Among 8 films that contain chlorine, you look for an ionisation energy of 6.18 eV, with a tolerance of 0.09 eV. The calculations run one by one in GPAW with PBEsol. A separate PBE relaxation fixed the crystal structures before this step.

Earlier calculations give the band gap for every candidate. We collect these values in the following table.

| candidate | crystal structure | film | band gap (eV) |
|---|---|---|---|
| BaCl2(110) | fluorite | 15.5 Å | 4.8 |
| Tl2Ag2AsCl(100) | Pmn2_1 | 4.6 Å | 1.2 |
| CsRbICl(11-20) | R3m | 5.1 Å | 3.8 |
| Li4Cl3F(10-10) | – | 14 Å, F at the surface | 5.7 |
| LiYNCl(11-20) | R3m | 7.0 Å | 2.0 |
| CsRbPtCl6(110) | F-43m | 11.0 Å | 1.8 |
| KCl(110) | CsCl type | 10.9 Å | 4.2 |
| CuCl(10-10) | wurtzite | 16.6 Å | 0.6 |

The choice follows a trend from earlier results for films that contain chlorine. Where the band gap is larger, the ionisation energy is mostly higher as well.

First you compute CuCl(10-10) and get 4.51 eV.

To raise the value, you take KCl(110), with a larger band gap (4.2 eV), and obtain 5.58 eV.

The result lies below the target. You move to a larger band gap and pick BaCl2(110) (4.8 eV), which yields 6.18 eV.

The value is close enough to 6.18 eV, so this crystal is the answer.